The aim was to find the share of Se replaced by S at which the maximum zone-centre vibration frequency of PbSe2 (I4/mcm) reached 455 cm⁻¹, within 10 cm⁻¹. This was determined by calculations with LDA in SIESTA 5.4.2. At no setting other than 0, 25, 50, 75 and 100 % was a run possible.

The search began at 50 %, where the calculation gave 366 cm⁻¹.

The value lay below the target. Since a single run gave no direction, a second was made at 0 %, giving 248 cm⁻¹.

The last step had gone the wrong way, so the next run was made on the other side, at 75 %. It gave 459 cm⁻¹.

This was within the tolerance, and the search ended.